Using Quantum ESPRESSO with PBEsol, runs at several settings were made to find the strain along [0001] under uniaxial stress at which the elastic constant C12 of GaInN2 (R3m) is 94.0 GPa, within 0.6 GPa. Only the settings -1.5, 0, +1.5 and +3 % were available for the runs.

At 0 %, the first calculation gives 101.4 GPa. As the value so far is too high and one run gives no direction, a second calculation at -1.5 % was carried out, with the result 105.5 GPa. A straight line through the last two runs reaches the target at about +2.7 %, so the next run was made at the nearest available setting, +3 %, which gives 94.2 GPa. This meets the target of 94.0 GPa within the tolerance, which brought the search to an end.